Calculations with PBEsol in VASP 6.6.1 are used to find the biaxial strain in the (100) plane at which Al4GaInN6 (Cm) attains a mean nearest-neighbour distance of 1.910 Å, to within 0.001 Å. Calculations are available only at the settings -1.6, -0.8, 0, +0.8 and +1.6 %.

Starting at 0 %, the calculation returns 1.914 Å. It is known that stretching a crystal usually moves its atoms apart. As the result so far is too high, the search moves to -1.6 %, where the value is 1.904 Å. A straight line through the last two runs reaches the target at about -0.64 %. The nearest available setting is -0.8 %, which gives 1.909 Å. The result therefore matches the target of 1.910 Å within the tolerance, and no further runs are needed.